Task: find the biaxial strain in the (100) plane at which SiO2 (C222_1) has a volume per atom of 15.8 Å³ ± 0.1 Å³, using MACE-MPA-0 in MACE. Only -4.5, -3, -1.5 and 0 % are available as settings for the runs.

A first calculation at -3 % yields 14.7 Å³. The current result is too low. Because stretching a crystal usually gives it more volume, the step goes to -1.5 %. It gives 15.3 Å³. A straight line through the last two runs reaches the target near -0.3 %. The nearest available setting is 0 %, which gives 15.8 Å³. The result is close enough to 15.8 Å³, and the search ends here.